Among 8 crystals of four elements, find one with a maximum zone-centre phonon frequency without LO shift of 550.72 cm⁻¹ (tolerance 10.00 cm⁻¹). Calculations: SevenNet-l3i5 in SevenNet, one candidate per run.

Earlier calculations give the volume per atom of each candidate:

\begin{tabular}{lr}
\hline
candidate & volume per atom (Å³) \\
\hline
Mn4FeNiB4 (C2/m) & 8.98 \\
AlGa3Sb3N (P3m1) & 25.13 \\
Y2Sc3BN6 (P3m1) & 11.61 \\
Ca2ZrTiO6 (Pmm2) & 14.04 \\
AlCo2Ag2Bi (P3m1) & 17.93 \\
Zr3SnPb2O9 (P4/mmm) & 14.87 \\
Hf2SiGeO8 (Pmmm) & 10.78 \\
SrTi2PbO6 (P4mm) & 12.81 \\
\hline
\end{tabular}

The choice uses a trend from earlier results for crystals of four elements: where the volume per atom is larger, the maximum zone-centre phonon frequency without LO shift is mostly lower. First up: Ca2ZrTiO6, giving 736.47 cm⁻¹. Too high. A larger volume per atom should help, so AlCo2Ag2Bi (17.93 Å³) comes next and yields 343.00 cm⁻¹. Linear estimate: the target sits at a volume per atom near 15.88 Å³. Of the remaining candidates, Zr3SnPb2O9 (14.87 Å³) is closest, giving 723.85 cm⁻¹. Short answer: no hit. If the results so far and the search rule hold, the wanted crystal should have its volume per atom between 14.87 Å³ and 17.93 Å³, and the untried candidates all lie outside that range. Closest result: Zr3SnPb2O9 with 723.85 cm⁻¹.